**Screening of crystals of space group I4/mmm for a target minimum direct gap**

PBE+D3(BJ) calculations in Quantum ESPRESSO are used to identify, among 9 crystals of space group I4/mmm, a crystal whose minimum direct gap equals 1.01 eV within 0.20 eV. One candidate is calculated at a time.

The following table lists the candidates together with their mean nearest-neighbour distance, taken from earlier calculations.

```
candidate  mean nearest-neighbour distance (Å)
K2MgF4                                   2.179
SnBr4                                    2.602
Bi2SeO2                                  2.514
CaSe2                                    2.647
SrO2                                     1.873
SrSe2                                    2.690
CaO2                                     1.820
BaO2                                     1.898
Rb2MgF4                                  2.261
```

Among crystals of space group I4/mmm, a smaller minimum direct gap has mostly been found together with a larger mean nearest-neighbour distance in earlier work. The selection is guided accordingly. Calculation of the first candidate, CaSe2, gives 0.40 eV. The value falls short of the target, so a candidate with a smaller mean nearest-neighbour distance is chosen. For Bi2SeO2 (2.514 Å), 1.47 eV is obtained. The target is estimated at a mean nearest-neighbour distance of about 2.571 Å by a straight line through the last two points, and SnBr4, with 2.602 Å, is the closest remaining choice. It gives 0.59 eV. The search was concluded without a match. Based on the results obtained and the selection rule applied, the sought crystal is expected to have a mean nearest-neighbour distance between 2.514 Å and 2.602 Å, but no untried candidate falls within this interval. The closest result, 0.59 eV, was obtained for SnBr4.